**Formation energy across crystals of space group I-42m: a targeted search**

Target: a formation energy of -0.437 eV/atom ± 0.050 eV/atom. Candidates: 10 crystals of space group I-42m. Method: LDA, CP2K, one candidate per run.

The candidates and their mean nearest-neighbour distance, as obtained in earlier calculations, are set out below.

| candidate | mean nearest-neighbour distance (Å) |
|---|---|
| KTl2AsO4 | 2.063 |
| K2GaInSe4 | 2.668 |
| KAg2SbTe4 | 2.827 |
| AlCd2AgO4 | 1.930 |
| Cu2HgSiTe4 | 2.570 |
| Rb2GaInSe4 | 2.689 |
| GaCd2AgSe4 | 2.483 |
| GaIn3Te4 | 2.864 |
| Cs2GaInSe4 | 2.715 |
| MgCu2SiSe4 | 2.351 |

For crystals of space group I-42m, previous results show that the formation energy is mostly higher where the mean nearest-neighbour distance is larger. The next candidate is chosen with this in mind. The calculation of MgCu2SiSe4, as first candidate, yields -0.506 eV/atom. Too low. Moving to a larger mean nearest-neighbour distance, the search takes GaCd2AgSe4, whose mean nearest-neighbour distance is 2.483 Å, and obtains -0.465 eV/atom. This crystal meets the target of -0.437 eV/atom, which concludes the search after two runs.